We search among 9 crystals that contain aluminium for one whose minimum direct gap equals 1.721 eV to within 0.100 eV. Each candidate is calculated in turn, using PBE in FLEUR MaX-R8.1. Before these calculations, the crystal structures had been relaxed with a different method, namely PBEsol. Each candidate's mean atomic mass, known beforehand, appears in the table that follows.

| candidate | structure | mean atomic mass (u) |
|---|---|---|
| ZnAlGaO4 | Imma | 32.3 |
| Al2InN3 | P3m1 | 35.1 |
| Al5BN6 | R3 | 19.1 |
| Al3Sb2P | I-4m2 | 59.2 |
| GaAlN2 | P-6m2 | 31.2 |
| AlBN2 | Pmc2_1 | 16.5 |
| VAlSe4 | I-4 | 65.6 |
| LiAlO2 | P6_3/mmc | 16.5 |
| GaAlN2 | Pmn2_1 | 31.2 |

The choice of candidates is guided by what earlier results show for crystals that contain aluminium, namely that those with a higher mean atomic mass mostly have a smaller minimum direct gap.

1. The search begins with AlBN2, which yields 4.624 eV.
2. That result is too high, so a crystal with a higher mean atomic mass comes next: Al2InN3, whose mean atomic mass is 35.1 u. It gives 1.223 eV.
3. Drawing a straight line through the two latest results, we expect the target near a mean atomic mass of 32.4 u. The closest remaining candidate is ZnAlGaO4 (32.3 u), which yields 3.305 eV.

The results gathered so far, read alongside the rule that steered the search, point to a mean atomic mass somewhere between 32.3 u and 35.1 u for the crystal we are looking for. None of the remaining candidates lies in that range, so the search stops here. Of all the crystals computed, Al2InN3 came nearest, at 1.223 eV.